Which of 14 crystals of space group P3m1 that contain ruthenium has a formation energy of 0.185 eV/atom, to within 0.030 eV/atom? We calculate the formation energy for one candidate at a time, using PBEsol in VASP 6.6.1.

Here is the mean nearest-neighbour distance of each candidate, as found in earlier calculations.

```
candidate    mean nearest-neighbour distance (Å)
AgPt2Ru                                     2.69
CoPdRuSi6                                   2.35
Al6CoRu3                                    2.47
Ru3SiGe4                                    2.43
Rh3Ru7                                      2.62
Co5Ru3                                      2.46
CoNiRuSi6                                   2.32
Ni6Ru2Si3Ge                                 2.38
RuRe                                        2.66
NbRuMo                                      2.69
NiRu2Mo2Si4                                 2.38
NiCuRu                                      2.50
TaCrRu2N4                                   2.06
CoPtRuSi6                                   2.34
```

For crystals of space group P3m1 that contain ruthenium, earlier results suggest that the formation energy is mostly higher where the mean nearest-neighbour distance is larger. This is our guide in choosing the next candidate. The search starts with CoPdRuSi6, for which we obtain -0.411 eV/atom. Too low. Following the rule of thumb, we move to a larger mean nearest-neighbour distance and try AgPt2Ru (2.69 Å), which gives 0.173 eV/atom. This is within the tolerance, so this crystal is the one we were looking for.